Goal: find which of 11 crystals of space group P3m1 has a minimum direct gap of 3.12 eV, within 0.09 eV. The minimum direct gap is calculated for one candidate at a time with PBEsol+D3(BJ) in PySCF. Before these runs, all structures were relaxed using PBEsol.

For guidance, the known mean atomic mass of all candidates:

```
candidate,mean atomic mass (u)
Si3PbC4,42.44
Zn2Cd2SeS3,66.34
GaAlAs2,61.64
Al3Ga2InN6,34.94
AlGa2As3,65.20
Si3GeC4,25.62
Si3SnC4,31.38
AlGa2Sb3,88.62
GaAlP2,39.66
GaAlN2,31.18
AlGa2P3,43.23
```

The choice follows earlier results for crystals of space group P3m1: those with a higher mean atomic mass mostly have a smaller minimum direct gap.

Starting with AlGa2As3: 0.68 eV. That is below the target, so the next candidate should have a lower mean atomic mass: Si3GeC4, whose mean atomic mass is 25.62 u. It gives 3.10 eV. This is the crystal sought, and the search ends.